Setting the density of GaAlN2 (P3m1) by varying the biaxial strain in the (0001) plane

Calculations with SevenNet-l3i5 in SevenNet are used to find the biaxial strain in the (0001) plane at which the density of GaAlN2 (P3m1) equals 4.674 g/cm³ within 0.005 g/cm³. Runs are restricted to -0.5, 0, +0.5 and +1 %, and the search is confined to these settings.

At +0.5 %, the first calculation gives 4.603 g/cm³.
It is known that stretching a crystal usually lowers its density. Because the current value is too low, the next run used 0 % and obtained 4.637 g/cm³.
A linear estimate puts the target at roughly -0.54 %, so the next run is at -0.5 %, the closest setting. It gives 4.672 g/cm³.
Since the result is within the tolerance, the search ends.